Find one of 14 crystals of four elements whose effective electron mass is 0.42 mₑ, within 0.02 mₑ. You compute the candidates one after another using MS2 in VASP. A separate PBEsol relaxation fixed the crystal structures before this step. The following table shows, for each candidate, the band gap that earlier calculations report.

```
candidate	structure	band gap (eV)
LiIn2CuSe4	I-4	0.75
NaIn2AgS4	C2/m	1.34
La2ScAlO6	Cm	3.35
La2HfFeS6	Fm-3m	0.72
AlIn3SbP3	R3m	0.64
Sc2GaIn2N5	Cm	1.84
Li2NbBiO6	R-3	1.67
Sc2In2BN5	Cm	0.94
AgBi2S3Br	P2_1/m	0.79
AlGa2BN4	Pm	2.73
HfSi2SnO8	I-4m2	3.34
BaCu4PbO4	I-4m2	1.45
Sr3HfTiO7	I4mm	2.22
BaSn2PbO6	Pmm2	1.48
```

The choice follows a trend from earlier results for crystals of four elements. Where the band gap is larger, the effective electron mass is mostly larger as well. You start with AlGa2BN4, which gives 0.33 mₑ. Too low, so you choose HfSi2SnO8, whose band gap is larger at 3.34 eV. The calculation gives 0.41 mₑ. That matches the target of 0.42 mₑ, and the search ends after two runs.